The question is which of 12 crystals that contain lanthanum has a formation energy of -1.617 eV/atom, within 0.100 eV/atom. The formation energy is calculated for one candidate at a time with PBEsol in VASP 6.6.1. The known values of mean atomic mass for all candidates are given in the following table.

\begin{tabular}{lrr}
\hline
candidate & structure & mean atomic mass (u) \\
\hline
LaYAg2W4O16 & C2 & 60 \\
La2Ti2TeO5 & P4/mmm & 58 \\
LaAlO3 & cubic perovskite & 43 \\
La6ZnAlC2 & P4/mmm & 95 \\
La9Pd2Pt4 & P1 & 150 \\
LaYO2F2 & R3m & 50 \\
LaFePdGe2 & F222 & 89 \\
LaLuMgS4 & I4mm & 67 \\
La3CI5 & P-1 & 118 \\
LaRu2BiO6 & R32 & 65 \\
La2ScBiO6 & R3 & 63 \\
NaLaTiNbO6 & F-43m & 40 \\
\hline
\end{tabular}

Previous results on crystals that contain lanthanum were used as a guide. For these, a higher mean atomic mass has mostly been accompanied by a higher formation energy.

LaYAg2W4O16 was calculated first and gives -2.306 eV/atom. The value is too low. A candidate with a higher mean atomic mass, LaFePdGe2 at 89 u, was calculated next and yields -0.673 eV/atom. The linear estimate based on the last two points gives a mean atomic mass of about 72 u. Among the candidates not yet calculated, LaLuMgS4 is closest at 67 u. It gives -1.658 eV/atom. With the target of -1.617 eV/atom matched within tolerance, the search ends at this crystal after three runs.